We want the share of Ga replaced by Al at which Ga8Te2Se3S3 (P3m1) has a lattice parameter c of 31.65 Å, give or take 0.04 Å. The runs below use PET-OMat-S+D3(BJ) in UPET 0.3.1. The choice is limited to 0, 37.5, 62.5, 75 and 100 %, so any answer has to be one of those.

The run at 37.5 % is the starting point, and it yields 31.74 Å. Too high, but a single run doesn't show the trend. A second run at 75 % gives 32.08 Å.

The change went the wrong way, so the next setting is 0 %, on the other side, giving 31.64 Å. The result is within the tolerance around the target, which ends the search after three runs. Between the runs, 31.65 Å itself would be hit at around 3.7 %.

Below is a summary of every calculation mentioned above, listed in the order it was done.

| share replaced (%) | c (Å) |
|---|---|
| 37.5 | 31.74 |
| 75 | 32.08 |
| 0 | 31.64 |